The question is what biaxial strain in the (001) plane brings the mean nearest-neighbour distance of Ti2CS2 (I4/mmm) to 2.220 Å, give or take 0.002 Å. It is settled by PBE+D3(BJ) calculations in VASP 6.6.1. The choice is restricted to -1, -0.5, 0, +0.5 and +1 %.

A first run is made at 0 %. It gives 2.227 Å. The value so far is too high. Since stretching a crystal usually moves its atoms apart, the next setting is -0.5 %, on the side this points to. It gives 2.219 Å.

That meets the target of 2.220 Å within the tolerance, so no further runs are needed. An interpolation between the runs gives about -0.437 % for exactly 2.220 Å.